Biaxial strain in the (0001) plane required for a specified density in Al5Ni2 (R-3m)

Objective: find the biaxial strain in the (0001) plane at which the density of Al5Ni2 (R-3m) reaches 4.37 g/cm³, within 0.01 g/cm³. Method: EAM calculations in LAMMPS 22 Jul 2025. Calculations can be carried out for -0.8, 0, +0.8 and +1.6 % only, and at no other setting.

The first run, at 0 %, gives 4.32 g/cm³. The current value is too low. Since stretching a crystal usually lowers its density, the next run uses -0.8 %. It gives 4.37 g/cm³. The target of 4.37 g/cm³ is met within tolerance, and the search stops here.